Searching over the strain along [100] under uniaxial stress for a wanted density in FeNiPdPt (P2/m)

We look for the strain along [100] under uniaxial stress that brings the density of FeNiPdPt (P2/m) to 13.151 g/cm³ (tolerance 0.010 g/cm³), calculating with PBEsol in Quantum ESPRESSO. Keep in mind that runs are restricted to 0, +1.5, +3 and +4.5 %.

Run one is at 0 % and yields 13.243 g/cm³. The value so far is too high. Since stretching a crystal usually lowers its density, the next setting to try is +1.5 %. It gives 13.157 g/cm³. That is within the tolerance, so the search stops here.